**Finding a target Young's modulus among crystals that contain barium**

Which of the 10 crystals that contain barium reaches a Young's modulus of 93.95 GPa, within 5.00 GPa? The candidates are calculated in turn with PBEsol, using GPAW 26.7.0. For each candidate, the formation energy has already been calculated. These values are collected in the following table.

| candidate | structure | formation energy (eV/atom) |
|---|---|---|
| BaLiH3 | cubic perovskite | -0.57 |
| BaTiS3 | R3m | -1.71 |
| BaH2 | Pnma | -0.54 |
| BaHfTe3 | Pnma | -1.15 |
| BaLiP | P-62m | -0.88 |
| Ba2CaMoO6 | Fm-3m | -2.75 |
| Ba2SrSO6 | Fm-3m | -2.27 |
| BaPbS2 | R-3m | -1.32 |
| BaZrO3 | cubic perovskite | -3.38 |
| BaLiBi | P-6m2 | -0.82 |

Among crystals that contain barium, a higher formation energy has mostly been found together with a lower Young's modulus in earlier results. The search makes use of this.

1. Starting with BaLiP, the Young's modulus is found to be 45.07 GPa.
2. Since the value lies below the target, BaPbS2 follows, with its lower formation energy of -1.32 eV/atom. It yields 69.49 GPa.
3. A straight line through the last two results puts the target at a formation energy of about -1.76 eV/atom. Of the remaining candidates, BaTiS3 comes nearest (-1.71 eV/atom), and it gives 89.98 GPa.

With this value the target of 93.95 GPa is met within the tolerance, and this crystal is taken as the one sought.